### Crystals of four elements: selection by effective hole mass

Calculations with PBE+D3(BJ) in GPAW, made for one candidate at a time, are used to identify which of 9 crystals of four elements has an effective hole mass of 2.50 mₑ, within 0.06 mₑ.

For each candidate, the minimum direct gap is known from earlier calculations and is given here.

| candidate | minimum direct gap (eV) |
|---|---|
| K2CaH2Cl2 (P4/mmm) | 3.5 |
| TiPbI3Cl3 (P3) | 1.2 |
| W2Mo2Se3S5 (Pm) | 1.2 |
| WMoSe3S (Cm) | 1.3 |
| ZrTiI2N2 (Pmm2) | 0.4 |
| Al3B3P2N4 (Amm2) | 1.3 |
| Ga5InSe4S2 (Cm) | 0.9 |
| Ga6In2TeSe7 (P3m1) | 0.4 |
| TaMo2SbO11 (R3m) | 2.9 |

Among crystals of four elements, a larger minimum direct gap has mostly gone with a larger effective hole mass in earlier results. The choice of candidate follows this. For the first candidate, TiPbI3Cl3, the effective hole mass comes out as 1.56 mₑ. The value is below the target. Moving to a larger minimum direct gap, the search turns to TaMo2SbO11 (2.9 eV), which gives 2.49 mₑ. That crystal meets the target of 2.50 mₑ, and the search stops here.